Which of 10 crystals that contain bismuth has a volume per atom of 23.7 Å³, give or take 0.6 Å³? To answer this, we calculate the volume per atom of one candidate after another, using LDA in ABINIT. To guide the choice, the table below lists the mean atomic mass of each candidate, which is already known.

```json
[
  {"candidate": "LiMgBi (half-Heusler)", "mean atomic mass (u)": 80.1},
  {"candidate": "YPdBi (half-Heusler)", "mean atomic mass (u)": 134.8},
  {"candidate": "InIrBi (half-Heusler)", "mean atomic mass (u)": 172.0},
  {"candidate": "BiVO4 (I4_1/a)", "mean atomic mass (u)": 54.0},
  {"candidate": "BaAgBi (P6_3/mmc)", "mean atomic mass (u)": 151.4},
  {"candidate": "Sr6BiSbN2 (Fm-3m)", "mean atomic mass (u)": 88.4},
  {"candidate": "Ga2BiP (I-42d)", "mean atomic mass (u)": 94.8},
  {"candidate": "GaIn2BiO6 (R3)", "mean atomic mass (u)": 60.4},
  {"candidate": "InNiBi (half-Heusler)", "mean atomic mass (u)": 127.5},
  {"candidate": "YPtBi (half-Heusler)", "mean atomic mass (u)": 164.3}
]
```

Since earlier results for crystals that contain bismuth show that those with a higher mean atomic mass mostly have a larger volume per atom, we let the mean atomic mass guide our choice.

As a first candidate we take InNiBi, which gives 20.6 Å³. Since we are below the target, the next candidate should have a higher mean atomic mass. We choose BaAgBi, whose mean atomic mass is 151.4 u, and get 30.9 Å³. A straight line through the last two results puts the target at a mean atomic mass of about 134.7 u. Of the candidates left, YPdBi is closest, at 134.8 u. It gives 23.6 Å³. With this result the search is over, because this crystal is the one being sought.